The aim is to find, among 9 crystals that contain lutetium, a crystal whose linear thermal expansion coefficient at 300 K is 3.95 ×10⁻⁶/K to within 0.50 ×10⁻⁶/K. Candidates were calculated one after another using PBEsol in VASP. For each candidate, the Debye temperature has already been calculated. These values are collected below.

```
candidate     structure  elastic Debye temperature (K)
LuZnSn     half-Heusler                         206.15
LuVO4          I4_1/amd                         421.81
LuYV2O8           I-4m2                         449.61
LuYPt2Sb2         P-4m2                         260.60
LuPtSi             Pnma                         304.24
LuPd          CsCl type                         231.60
LuHf2B6            R-3m                         706.31
LuPd2Pb         Heusler                         184.35
Na3Lu2YS6          C2/m                         323.61
```

The selection is guided by earlier results for crystals that contain lutetium: in these, a higher Debye temperature mostly goes with a smaller linear thermal expansion coefficient at 300 K. The search begins with LuPd, which gives 12.62 ×10⁻⁶/K. The value lies above the target. LuVO4, whose Debye temperature is higher at 421.81 K, is therefore calculated next and gives 3.86 ×10⁻⁶/K. This is the crystal that was looked for, and the search concludes after two runs.